Which of 10 crystals that contain silicon has a band gap of 5.978 eV, within 0.200 eV? We calculate the band gap one candidate at a time with PBE in SIESTA. All structures come from a prior relaxation with LDA. For each candidate we already know the mean atomic mass, as listed below.

```
candidate	mean atomic mass (u)
Co3PdSi8 (Cmmm)	42.32
SiO2 (P4_12_12)	20.03
Si5GeN8 (Pm)	23.22
NbNiSi (half-Heusler)	59.89
NiPt7Si6Ge2 (Pm)	108.63
Si7SnC8 (P3m1)	25.71
MnCo2Si (Heusler)	50.22
ZrHf3Si4 (Pmm2)	92.38
SiC (P6_3mc)	20.05
Si2GeN4 (R3m)	26.40
```

Earlier results for crystals that contain silicon suggest a rule of thumb. If the mean atomic mass is higher, the band gap is mostly smaller, and this steers the search. For NbNiSi, the first candidate, we get 0.000 eV. Since the value is too low, we try SiO2, which has a lower mean atomic mass (20.03 u). It gives 5.895 eV. This crystal matches the target of 5.978 eV, and the search ends.